This search seeks the share of Hf replaced by Ge at which the effective electron mass of Hf3N2O3 (Cmcm) equals 0.21 mₑ within 0.02 mₑ, computed with PBE in SIESTA. The underlying crystal structures were obtained by relaxation with PBEsol. Calculations are available only at 33.3, 50, 83.3 and 100 %.

A first calculation at 83.3 % yields 0.25 mₑ. Too high, but the trend is not yet known. A second run at 33.3 % yields 1.23 mₑ.

Reversing direction to 100 % yields 0.20 mₑ. This meets the target of 0.21 mₑ within tolerance, ending the search after three runs. An exact 0.21 mₑ would follow at about 96.7 %, interpolated between runs.